Which of 12 crystals of space group Pm has a volume per atom of 17.35 Å³, within 0.60 Å³? We calculate the volume per atom one candidate at a time with LDA in SIESTA 5.4.2. The table below lists the mean atomic mass of each candidate, which is already known.

| candidate | mean atomic mass (u) |
|---|---|
| TaNbO5 | 50.55 |
| Cs5RbAu2Ge8 | 107.81 |
| WMo3S8 | 60.68 |
| Nb2Bi2Te3Se5 | 115.12 |
| WMoTe2S2 | 99.85 |
| GeSnSe2S2 | 68.90 |
| Mo4SeS7 | 57.27 |
| ZrWO5 | 50.72 |
| PdPt2RuSi4 | 88.75 |
| CoNiPt2Ge4 | 99.79 |
| Ta3Ru3P2 | 113.50 |
| In4SbAs2N | 93.11 |

Among crystals of space group Pm, a higher mean atomic mass has mostly gone with a larger volume per atom in earlier results. We use that to guide the choice.

The search begins with In4SbAs2N. Its volume per atom is 25.45 Å³. The result is too high, so the next mean atomic mass should be lower. WMo3S8 has 60.68 u. It gives 17.11 Å³. This crystal meets the requirement, which finishes the search after two runs.